For Ti3SeS2 (P-6m2), the strain along [0001] under uniaxial stress giving a mean nearest-neighbour distance of 2.510 Å within 0.001 Å is located by calculations with PBE in VASP. Calculations are available only at the following settings: -1, -0.5, 0, +0.5 and +1 %.

The first run, at +0.5 %, gives 2.506 Å. It is known that stretching a crystal usually moves its atoms apart. As the value was too low, the search moved to +1 %, and the result was 2.510 Å. This is within the tolerance, and the search was stopped after two runs.